# Band gap of Cs4PbCl6 (R-3c) as a function of biaxial strain in the (11-20) plane

We look for the biaxial strain in the (11-20) plane at which Cs4PbCl6 (R-3c) has a band gap of 4.16 eV. A deviation of up to 0.01 eV is accepted. Each run is a PBE calculation with VASP 6.6.1. Runs can be done at -2.4, -1.6, -0.8 and 0 % and nowhere else. Any answer has to come from one of these settings.

The search begins at -0.8 %, with a result of 4.24 eV. The value is above the target. To find the direction, a second run is made at -1.6 %. The result is 4.20 eV. From a linear estimate, the target lies at about -2.40 %. We pick -2.4 %, the nearest available setting, and get 4.16 eV. The result falls within the tolerance. The search is done, with three runs in total.